Finding the share of Co replaced by Ru at which Co2NiRh (Pmm2) reaches a given lattice parameter a

The task is to determine at which share of Co replaced by Ru the lattice parameter a of Co2NiRh (Pmm2) comes to 2.6023 Å within 0.0010 Å. Each run is a PET-OMat-S calculation in UPET 0.3.1. In this exercise the calculations can be carried out only at the settings 0, 6.25, 12.5 and 25 %, so the answer must be chosen from among these values.

Our first run is made at 0 %, and it gives 2.5911 Å.
The first run sat at the very edge of the available settings, and its value came out too low. That leaves only one direction in which to move, so the next run uses 12.5 %. The result is 2.6020 Å.
This meets the target: at 12.5 % the value is 2.6020 Å, after two runs in all.